For ZrHf3O8 (P-42m), the strain along [001] under uniaxial stress yielding a volume per atom of 11.25 Å³ to within 0.01 Å³ is sought. PET-MAD-S 1.6 calculations with UPET are used for this purpose. Only the settings -0.5, 0, +0.5 and +1 % were accessible to the calculations.

The first run, at 0 %, gives 11.16 Å³. +0.5 % was tried next, because the value so far was too low and stretching a crystal usually gives it more volume. It gave 11.20 Å³. A linear estimate from the last two runs places the target near +1.13 %, so the closest available setting, +1 %, is used next and yields 11.25 Å³. The tolerance is therefore satisfied, and the search was completed after three runs.

The calculations described above are collected below, ordered as they were performed.

```
strain (%)  volume per atom (Å³)
0                          11.16
0.5                        11.20
1                          11.25
```